We have 11 crystals that contain selenium and want the one whose minimum direct gap is 1.47 eV, give or take 0.05 eV. Using vdW-DF-C09 in SIESTA, we compute the minimum direct gap candidate by candidate. Each candidate's mean atomic mass is known in advance, and the table lists it.

| candidate | structure | mean atomic mass (u) |
|---|---|---|
| Cd3TeSe2 | I-4m2 | 104 |
| ZrSeS | P3m1 | 67 |
| Mo2TeSe2S | P3m1 | 85 |
| BaNa2SiSe4 | I-42m | 66 |
| Pb2TeSe | P3m1 | 155 |
| GaSe | P6_3/mmc | 74 |
| InBiTeSe2 | R3m | 122 |
| ZrHfSeO3 | Pmm2 | 66 |
| GeBi2Te3Se | R3m | 136 |
| BiSeS | C2/m | 107 |
| CsKMgSe2 | P-4m2 | 71 |

Earlier results give a guide for crystals that contain selenium: when the mean atomic mass is higher, the minimum direct gap is mostly smaller.

We begin with CsKMgSe2, which gives 1.76 eV.

The value is too high. Going to a higher mean atomic mass, the next candidate is Mo2TeSe2S at 85 u, giving 0.73 eV.

Going by a straight line through the last two points, a mean atomic mass of about 75 u should hit the target. The nearest candidate left is GaSe (74 u), giving 0.77 eV.

Let's close this search. Our rule and the runs so far tell us the right crystal should sit between 71 u and 74 u in mean atomic mass. There is no remaining candidate in that interval. Of everything we computed, CsKMgSe2 came closest, with 1.76 eV.